This study seeks the thickness of a hydrogen-capped film with (100) faces that brings the band gap of Ge (P4_32_12) to 1.53 eV, within 0.02 eV, by means of rMS-RPBEl calculations with VASP 6.6.1. Prior to these calculations, all structures had been relaxed using r2SCAN. Calculations could be carried out only at 5.9, 8.9, 11.9 and 14.8 Å.

At 11.9 Å, the first result is 1.16 eV. Because the value is too low and one run alone does not reveal which way to proceed, a second calculation at 14.8 Å is carried out. It returns 1.07 eV. Reversing direction after the unfavourable step, we perform a run at 8.9 Å, which gives 1.22 eV. The last step went in the right direction but not far enough, so the next run is made further on, at 5.9 Å. It gives 1.52 eV. The value thus meets the target of 1.53 eV within the stated tolerance, and the search ends here after four runs.